### Finding a target bulk modulus among crystals that contain indium

The task: find, among 17 crystals that contain indium, a crystal whose bulk modulus equals 189.8 GPa to within 6.0 GPa. SevenNet-0 calculations in SevenNet handle one candidate at a time.

Earlier calculations give the volume per atom of each candidate, as the following table lists.

```json
[
  {"candidate": "Al2In3AsP4", "structure": "Cm", "volume per atom (Å³)": 24.5},
  {"candidate": "NaInS", "structure": "P4/mmm", "volume per atom (Å³)": 28.3},
  {"candidate": "In2Pd3Ge", "structure": "R-3m", "volume per atom (Å³)": 17.8},
  {"candidate": "Sc2AlGa4InO12", "structure": "P1", "volume per atom (Å³)": 11.8},
  {"candidate": "In3As2P", "structure": "C222_1", "volume per atom (Å³)": 28.3},
  {"candidate": "Sc4InN5", "structure": "R3m", "volume per atom (Å³)": 14.9},
  {"candidate": "Sc6InN7", "structure": "C2/m", "volume per atom (Å³)": 11.6},
  {"candidate": "MgZnIn4N4F4", "structure": "F-43m", "volume per atom (Å³)": 14.6},
  {"candidate": "AlIn4AsP4", "structure": "Cm", "volume per atom (Å³)": 25.7},
  {"candidate": "ScInO3", "structure": "cubic perovskite", "volume per atom (Å³)": 13.6},
  {"candidate": "Li2InCd", "structure": "Heusler", "volume per atom (Å³)": 18.7},
  {"candidate": "In4CdSb4S", "structure": "R3m", "volume per atom (Å³)": 34.6},
  {"candidate": "ScGa2InO6", "structure": "P-3m1", "volume per atom (Å³)": 11.7},
  {"candidate": "Al2GaInSiO8", "structure": "Cm", "volume per atom (Å³)": 10.8},
  {"candidate": "Mg3In2GeO8", "structure": "Cm", "volume per atom (Å³)": 12.1},
  {"candidate": "AlInGeSnO6", "structure": "R3", "volume per atom (Å³)": 12.0},
  {"candidate": "Mg3In", "structure": "Cu3Au type", "volume per atom (Å³)": 22.8}
]
```

Earlier results on crystals that contain indium guide the search. In that group, crystals whose volume per atom is larger mostly have a lower bulk modulus.

1. First we compute Mg3In and find a bulk modulus of 38.0 GPa.
2. Since the value is too low, we choose Sc6InN7, with a smaller volume per atom of 11.6 Å³, and obtain 189.1 GPa.

This meets the target 189.8 GPa, so this crystal is the one we look for. The search ends after two runs.